Calculations with EAM, run in LAMMPS 22 Jul 2025, are used here to find the biaxial strain in the (11-20) plane that brings the volume per atom of Ag (hcp) to 17.349 Å³ within 0.020 Å³. Not every setting is open to calculation. Runs can be carried out at -1.5, -0.75, 0, +0.75 and +1.5 % only.

Starting at 0 %, the calculation gives 17.213 Å³.

It is well established that stretching a crystal usually gives it more volume. Given that the current value is too low, +0.75 % is the natural next choice, and it yields 17.340 Å³.

That meets the target within the tolerance, so no further runs are needed.